Among 12 crystals that contain phosphorus, we search for one whose Young's modulus is 104.8 GPa within 3.0 GPa. The candidates are calculated one by one with PET-OMAD-S, using UPET.

The table below gives the formation energy for each candidate, taken from earlier calculations.

```
candidate     structure  formation energy (eV/atom)
Ga5As2P2N           R3m                     -0.2314
AlGa3P4             R3m                     -0.4430
KCuP           P6_3/mmc                     -0.2297
In5As2P3             Cm                     -0.1988
In5As2P2N           R3m                     -0.0387
Al2Ga2InP5         Imm2                     -0.4163
Al2AsP             Pmmm                     -0.2967
AlP         zinc blende                     -0.5693
Al3SbAsP           P3m1                     -0.3229
Al4Ga2P5N          P3m1                     -0.4452
GaInSbP3           P3m1                      0.0516
Ga2BP3               Cc                     -0.3203
```

In crystals that contain phosphorus, as earlier results show, the Young's modulus mostly decreases as the formation energy becomes higher. This served as our guide in the search.

First we calculate In5As2P2N and obtain 72.7 GPa. The last result falls short, so we go to Ga5As2P2N, where the formation energy is lower (-0.2314 eV/atom). The calculation gives 103.5 GPa. Since this crystal meets the target, we stop here.